Target: a Fermi velocity of 8.562 ×10⁵ m/s ± 0.020 ×10⁵ m/s for YSe (rock salt). The setting varied is pressure, and each run is an LDA calculation in Elk. The crystal structures had been relaxed beforehand with r2SCAN, not with the method used for these calculations. The available settings are limited to 0, 1.5, 3 and 4.5 GPa.

A first calculation at 0 GPa returns 8.129 ×10⁵ m/s. An undershoot at the very first run, which used the outermost setting, leaves a single direction open. Moving one step in that direction, to 3 GPa, gives 8.433 ×10⁵ m/s.

On a straight-line estimate the target falls at about 4.3 GPa, so the next run is at the nearest setting, 4.5 GPa. It gives 8.569 ×10⁵ m/s. The value is accepted, being within the tolerance, and the search ends.